We ask which of 12 point defects in crystals that contain gallium has a maximum gap near the Fermi level of 1.628 eV, within 0.060 eV. The maximum gap near the Fermi level is calculated with r2SCAN+D3(BJ)-ATM in the unnamed plane-wave code, one candidate at a time.

Each candidate's distance to the site's neighbours is known from earlier calculations. These values are shown below.

```
candidate   crystal structure                                            defect  mean distance to neighbours (Å)
GaCdSbSe                  R3m                                            25% Ag                           2.6422
InGaZnO4                  R3m                        Re-doped, cell of 28 atoms                           2.0500
Ga4GeSb2Se              I-42m                         S-doped, cell of 40 atoms                           2.4867
GaCuSe2                 I-42d                        Ti-doped, cell of 32 atoms                           2.4754
Ga2TeSe                   R3m  25% As, −0.5% biaxial strain in the (0001) plane                           2.4365
ScGa2N3                P6_3mc                                            25% Cd                           2.2028
Al5Ga3AsP7                R3m                         B-doped, cell of 48 atoms                           2.0728
GaAlN2                  P-4m2                        Si-doped, cell of 32 atoms                           1.7761
GaIn2As3                 Imm2                        Ge-doped, cell of 30 atoms                           2.5247
GaAlP2                  P-4m2                        Ge-doped, cell of 32 atoms                           2.3783
Ga4SnSb2Te              I-42m                        Cl-doped, cell of 32 atoms                           2.7761
Al2GaAs2P                  Cm                        Se-doped, cell of 36 atoms                           2.5285
```

The choice of candidates is guided by earlier results for point defects in crystals that contain gallium, in which a larger distance to the site's neighbours usually came with a smaller maximum gap near the Fermi level.

For GaCdSbSe with 25% Ag, the first candidate, the calculated maximum gap near the Fermi level is 0.630 eV.

As the value is too low, the next candidate should have a smaller distance to the site's neighbours. For Ge-doped GaAlP2, with 2.3783 Å, the calculation gives 1.586 eV.

Since this result falls within the tolerance, this is the crystal that was sought, found after two runs.